### CoPd (C2/m): adjusting the biaxial strain in the (100) plane to reach a set strain normal to the plane

Problem: at which biaxial strain in the (100) plane does the strain normal to the plane of CoPd (C2/m) reach 0.877 %, within 0.090 %? We answer this with MEAM calculations in LAMMPS. Calculations are available only at the following settings: -1, -0.5, +0.5 and +1 %.

We begin at -0.5 % and obtain 0.457 %.

So far the result is too low. We know that a crystal that is stretched in a plane usually gets thinner across it. Following that, the next run uses -1 % and yields 0.914 %. With this result inside the tolerance, the search ends after two runs.